The question is what biaxial strain in its plane brings the effective hole mass of As2Te3 (single layer) to 1.274 mₑ, give or take 0.050 mₑ. It is settled by PBE calculations in GPAW 26.7.0. The choice is restricted to 0, +1.2, +2.4 and +4.8 %.

First run at 0 %: the result is 0.309 mₑ. +1.2 % comes next and gives 0.417 mₑ. The opening run, made at the end of the range, came out too low, which left only one direction to search. Closer, but not there yet. Going on to +4.8 % gives 1.276 mₑ. That is within the tolerance, so the search ends here.

The runs so far, listed in the order in which they were carried out.

| strain (%) | hole mass (mₑ) |
|---|---|
| 0 | 0.309 |
| 1.2 | 0.417 |
| 4.8 | 1.276 |